## Finding the pressure that gives Ti (hcp) a chosen volume per atom

The goal is to find the pressure that gives Ti (hcp) a volume per atom of 16.85 Å³, within 0.06 Å³. Calculations with PBEsol in the unnamed plane-wave code are used for this. We were limited to runs at -2, -1, 0, 0.9, 2.1, 4.5, 9, 15 and 22.5 GPa.

The search begins at 0 GPa. Here the result is 16.73 Å³. So far the result is too low. Since pressure lowers the volume per atom, the next setting should be -1 GPa. The run with -1 GPa gives 16.87 Å³. This result is within the tolerance of the target. The search ends here.